A wanted c-axis Drude plasma energy among crystals that contain silver

I look for a c-axis Drude plasma energy of 3.829 eV, within 0.200 eV, among 13 crystals that contain silver. Each candidate is calculated separately with PBEsol in the unnamed code.

The Fermi velocity of every candidate is already known from earlier calculations. I list them here.

| candidate | mean Fermi velocity (×10⁵ m/s) |
|---|---|
| In3Ag (P-3m1) | 10.38 |
| InAg3 (P-3m1) | 10.70 |
| NbAlCuAg (P4mm) | 6.44 |
| Ag3Pd (I4/mmm) | 9.84 |
| La2CuAg (P4/mmm) | 3.80 |
| Al3Ag (P4/mmm) | 11.08 |
| Ag2Pt (CdI2 type) | 9.03 |
| InAg2Au (P3m1) | 11.03 |
| TiCuAgW (P4mm) | 3.06 |
| AgSn3 (I4/mmm) | 10.22 |
| NiAgRu2 (P4/mmm) | 3.17 |
| AgPt (R-3m) | 8.50 |
| Ti2AlAg (I4/mmm) | 3.30 |

For crystals that contain silver, I know from earlier results that the c-axis Drude plasma energy is mostly higher when the Fermi velocity is higher. I pick candidates accordingly. First candidate: AgPt. Result: 5.470 eV. That is above the target. Next is NbAlCuAg, with a lower Fermi velocity of 6.44 ×10⁵ m/s. Result: 3.897 eV. This crystal meets the target. Done after two runs.